Searching among crystals with the rock-salt structure for a chosen lattice parameter a

Here the search runs over 9 crystals with the rock-salt structure: the aim is a lattice parameter a of 4.1488 Å, within 0.0500 Å, and each candidate is calculated on its own with PBEsol in SIESTA.

The table below gives the mean atomic mass, already known, for each of the candidates.

\begin{tabular}{lr}
\hline
candidate & mean atomic mass (u) \\
\hline
YBi & 148.94 \\
LuN & 94.49 \\
GaSe & 74.35 \\
LaS & 85.48 \\
PdBi & 157.70 \\
InSb & 118.29 \\
LaP & 84.94 \\
AsSe & 76.95 \\
CoO & 37.47 \\
\hline
\end{tabular}

Looking at earlier results for crystals with the rock-salt structure, a higher mean atomic mass generally comes with a larger lattice parameter a. This trend, limited to crystals with the rock-salt structure, shapes the search.

Beginning with LuN, we obtain a lattice parameter a of 4.7047 Å. That is too high, so the next candidate should have a lower mean atomic mass: AsSe, with 76.95 u. It gives 5.5689 Å. The result for AsSe is further from the target than before, against the rule of thumb, which means the mean atomic mass does not tell the whole story. The search goes on regardless. Since the value is above the target, a crystal with a lower mean atomic mass comes next. CoO, whose mean atomic mass is 37.47 u, yields 4.1775 Å. That settles it: this is the crystal that meets the target of 4.1488 Å.